Search over biaxial strain in the (0001) plane for the target band gap of ScAuO2 (P6_3/mmc)

The goal is the biaxial strain in the (0001) plane that brings the band gap of ScAuO2 (P6_3/mmc) to 3.039 eV, with a tolerance of 0.005 eV. The runs use HSE06 in VASP. A relaxation with PBEsol precedes these calculations and supplies the crystal structures. Our setup supports runs at -1, -0.5, 0, +0.5 and +1 % only.

The search begins at 0 %, with a result of 2.990 eV. This is too low, and one run does not show which way to move, so the second run goes to −0.5 %. It gives 2.964 eV. From a linear estimate on the last two points, the target lies at about +0.94 %. The run at the nearest setting, +1 %, gives 3.036 eV. That is within the tolerance, which ends the search after three runs.